Task: find the biaxial strain in the (10-10) plane at which the mean nearest-neighbour distance of Zr6MnTe2 (P-62m) reaches 2.78 Å, within 0.01 Å. We answer this with PBE calculations in the unnamed code. The available settings are -3, -1.5, 0, +1.5 and +3 %. No other values can be used.

First we calculate at +1.5 %. This gives 2.84 Å.

The value so far is too high. Since stretching a crystal usually moves its atoms apart, we move to 0 %. It gives 2.83 Å.

Right direction, too small a step. We continue to -1.5 %. The result is 2.81 Å.

A linear estimate from the last two runs gives about -3.8 %. The nearest setting available is -3 %. There we get 2.78 Å.

This is within the tolerance, so the search ends.

The next table shows every run described above, in order.

```
strain (%)  mean nearest-neighbour distance (Å)
1.5                                        2.84
0                                          2.83
-1.5                                       2.81
-3                                         2.78
```